I have 11 crystals of space group C2/m to choose from, and I want one with a volume per atom of 13.82 Å³ within 0.90 Å³. I compute the volume per atom for one candidate at a time, with SCAN+rVV10 in VASP.

The candidates are listed below with their known values of mean atomic mass.

```
candidate  mean atomic mass (u)
Mg2TiGeO6                 26.51
In2Ge2O7                  44.26
CdPbS2                    95.93
Sb2Te2Se3                105.09
Mg2GeSnO6                 33.59
HfTeSe                   128.35
Sb2Te5                   125.93
Bi2Te2O                  137.83
Mg2SiGeO6                 24.53
Cd2HgC3N6                 45.46
CdHg2C3N6                 52.81
```

Earlier results for crystals of space group C2/m show that those with a higher mean atomic mass mostly have a larger volume per atom, and I used this to guide my choice.

The first calculation, for Sb2Te2Se3, gives 32.65 Å³.

Above target, so the next candidate is Mg2SiGeO6, with a lower mean atomic mass of 24.53 u. It gives 8.53 Å³.

A straight line through the last two results puts the target at a mean atomic mass of about 42.20 u. Of the remaining candidates, In2Ge2O7 comes nearest (44.26 u), and it gives 12.89 Å³.

Drawing a straight line through the two latest results suggests a mean atomic mass of roughly 48.47 u. The closest remaining crystal is Cd2HgC3N6, at 45.46 u, which yields 13.35 Å³.

This crystal meets the target of 13.82 Å³, and I stopped the search here.